Finding a crystal with a target elastic constant C12 among crystals of four elements

We want to find, among 13 crystals of four elements, one with an elastic constant C12 of 149.81 GPa (within 5.00 GPa). Each candidate is calculated in turn using PET-OMat-S in UPET.

Earlier calculations give the mean nearest-neighbour distance for every candidate, listed below.

```json
[
  {"candidate": "ScAlFe2O6", "structure": "R3", "mean nearest-neighbour distance (Å)": 1.9613},
  {"candidate": "Fe3CoNiPd", "structure": "P4mm", "mean nearest-neighbour distance (Å)": 2.4884},
  {"candidate": "Zn5HgTe4Se2", "structure": "P3m1", "mean nearest-neighbour distance (Å)": 2.6018},
  {"candidate": "Zn5TeSe2S2", "structure": "I-4m2", "mean nearest-neighbour distance (Å)": 2.4538},
  {"candidate": "K2ZrMoO6", "structure": "P4/mmm", "mean nearest-neighbour distance (Å)": 2.1496},
  {"candidate": "Ti4P2IBr", "structure": "P-6m2", "mean nearest-neighbour distance (Å)": 2.5694},
  {"candidate": "SrAlGaSe4", "structure": "P4/nbm", "mean nearest-neighbour distance (Å)": 2.5498},
  {"candidate": "BaFe2SnO6", "structure": "P4/mmm", "mean nearest-neighbour distance (Å)": 2.1109},
  {"candidate": "Ca3Ag3SbP2", "structure": "P-6", "mean nearest-neighbour distance (Å)": 2.8296},
  {"candidate": "VGaSnC", "structure": "P3m1", "mean nearest-neighbour distance (Å)": 2.0987},
  {"candidate": "Li2Cr3SeO8", "structure": "R-3m", "mean nearest-neighbour distance (Å)": 1.9713},
  {"candidate": "Ti4ZnSiC2", "structure": "P-6m2", "mean nearest-neighbour distance (Å)": 2.2790},
  {"candidate": "Cd4HgTe4Se", "structure": "R3m", "mean nearest-neighbour distance (Å)": 2.8141}
]
```

Earlier results for crystals of four elements suggest that a larger mean nearest-neighbour distance usually goes with a lower elastic constant C12, and we use that to guide the choice. Starting with Zn5HgTe4Se2, the calculated elastic constant C12 is 33.45 GPa. That falls short, so the next candidate is ScAlFe2O6, with a smaller mean nearest-neighbour distance of 1.9613 Å. Its result is 147.05 GPa. With this result the crystal counts as a match for 149.81 GPa, and no further candidates need to be checked.